Our question is at what pressure the lattice parameter a of WSi2 (I4/mmm) reaches 3.138 Å, allowing a tolerance of 0.003 Å. To answer it, we run calculations with PBEsol in GPAW. Only 0, 4, 8, 12 and 16 GPa are available as settings for the runs, and any answer must be chosen from among them.

Our first calculation, at 0 GPa, yields 3.206 Å.

With a value that is too high, we can use what physics tells us to pick the next setting. In this case pressure usually shortens the lattice parameters, which points toward 8 GPa, and that setting gives 3.170 Å.

Using a straight line through the last two points, we estimate that the target lies at about 15.1 GPa. The run at 16 GPa, the nearest available setting, yields 3.138 Å.

That result is close enough to the target, 3.138 Å, and the search ends after three runs.